## Ta3NbCN3 (Cm): volume per atom against pressure

At which pressure does Ta3NbCN3 (Cm) have a volume per atom of 13.147 Å³, within 0.030 Å³? To be answered by PET-OMAD-S calculations in UPET. Runs are available only at 0, 3, 6 and 12 GPa.

First run at 12 GPa gives 12.536 Å³. 6 GPa was chosen next because pressure lowers the volume per atom and the value so far is too low. It gives 12.825 Å³. From a linear fit to the last two runs, target near -0.7 GPa. Closest setting 0 GPa gives 13.137 Å³. That meets the tolerance. No further runs needed.